**Setting the uniaxial stress of Li2ZnSnS4 (I-42m) by varying the strain along [100] under uniaxial stress**

We search for the strain along [100] under uniaxial stress that sets the uniaxial stress of Li2ZnSnS4 (I-42m) to 0.262 GPa within 0.050 GPa. Each run uses PET-OMAD-S in UPET. Calculations are available only at -1.5, -0.75, +0.75 and +1.5 %.

The first run, at -0.75 %, gives -0.225 GPa.

The result to date is too low. The next step follows from the fact that more stretching needs more tensile stress. Setting +1.5 % gives 0.501 GPa.

A straight line through the last two runs reaches the target near +0.76 %. The nearest available setting is +0.75 %. It gives 0.245 GPa.

It matches 0.262 GPa within the tolerance. The search ends after three runs.

The full sequence of runs is summarized below.

```
strain (%)  uniaxial stress (GPa)
-0.75                      -0.225
1.5                         0.501
0.75                        0.245
```